For AlGa2N3 (P3m1), the biaxial strain in the (0001) plane is sought that yields a band gap of 3.713 eV, with a tolerance of 0.008 eV. Answers are obtained from HSE06@PBE calculations carried out with GPAW 26.7.0. The crystal structures were relaxed beforehand with PBEsol. Runs could be performed exclusively at -1.5, -0.75, 0, +0.75 and +1.5 %, and no intermediate settings were considered.

An initial calculation at 0 % yields 3.688 eV. This value is too low, and since a single run does not indicate the direction of change, a second run is made at -0.75 %. It gives 3.730 eV. The target of 3.713 eV lies between the results for -0.75 % and 0 %, which are neighbouring settings, but neither result falls within the tolerance. The closer of the two is -0.75 %, at 3.730 eV. Linear interpolation between them reaches the target at approximately -0.45 %.